Which of 13 crystals of space group F-43m that contain platinum has a maximum atomic spin moment of 3.113 μB, within 0.200 μB? I calculate the maximum atomic spin moment with PBE in VASP, one candidate at a time.

The density of states near the Fermi level of each candidate is known from earlier calculations and is listed below.

| candidate | DOS within 0.2 eV of the Fermi level (states/eV per atom) |
|---|---|
| MnGaFePt | 0.73 |
| GaNiPtRe | 1.13 |
| CoAuPtSn | 0.98 |
| MnGaNiPt | 0.62 |
| GdZnHgPt | 0.57 |
| MnAlPtSn | 0.55 |
| GdCdHgPt | 0.60 |
| MnGaPtRu | 0.61 |
| MnGaCuPt | 0.48 |
| GdAgHgPt | 0.58 |
| MnGaPtOs | 0.62 |
| GaFeNiPt | 0.95 |
| TiCoPtMo | 1.22 |

Earlier results for crystals of space group F-43m that contain platinum show that those with a higher density of states near the Fermi level mostly have a smaller value of maximum atomic spin moment. I use this to choose the next candidate.

I start with MnGaCuPt, which gives 3.617 μB. The result is above the target. Next is MnAlPtSn, with a higher density of states near the Fermi level of 0.55 states/eV per atom, which gives 3.625 μB. The result for MnAlPtSn moved away from the target, against the rule of thumb, so the density of states near the Fermi level is not all that counts. I continue the search. Since the result is above the target, I picked MnGaPtRu, with a higher density of states near the Fermi level of 0.61 states/eV per atom, and got 3.452 μB. Drawing a straight line through the last two points, I expect the target near a density of states near the Fermi level of 0.73 states/eV per atom. I take MnGaFePt, at 0.73 states/eV per atom the nearest one left, and get 3.054 μB. This crystal meets the target, and I end the search.